### Search among crystals that contain germanium for a target band gap

This entry searches 12 crystals that contain germanium for a band gap of 4.993 eV within 0.200 eV. Each candidate is calculated in turn with HSE03 in VASP 6.6.1. Structures used here come from an earlier relaxation with r2SCAN. Known values of mean atomic mass for all candidates:

\begin{tabular}{lrr}
\hline
candidate & structure & mean atomic mass (u) \\
\hline
Sc2GeSnO7 & Cm & 35.7 \\
Mo3SiGe5 & C2 & 75.5 \\
TiGeO4 & P321 & 30.7 \\
Sc2Ge2Te4S & Cm & 86.4 \\
HfGeO4 & P321 & 52.5 \\
HfSi2GeO8 & Immm & 36.3 \\
GeC & zinc blende & 42.3 \\
Si4GeSnN8 & Pm & 29.7 \\
Si2GeN4 & Pm & 26.4 \\
Mg2Zn2SiGeO8 & Cm & 29.1 \\
PtRuSiGe & P2\_1 & 99.2 \\
Ge2Sb2Te5 & Cm & 114.1 \\
\hline
\end{tabular}

Earlier results for crystals that contain germanium show that those with a higher mean atomic mass mostly have a smaller band gap. This trend guides the choice of candidates, and it applies only to crystals that contain germanium. Starting with TiGeO4, the calculated band gap is 5.233 eV. The next candidate, Sc2GeSnO7, has a higher mean atomic mass of 35.7 u and gives 5.058 eV. The value lies within the tolerance, so this crystal is the answer to the search.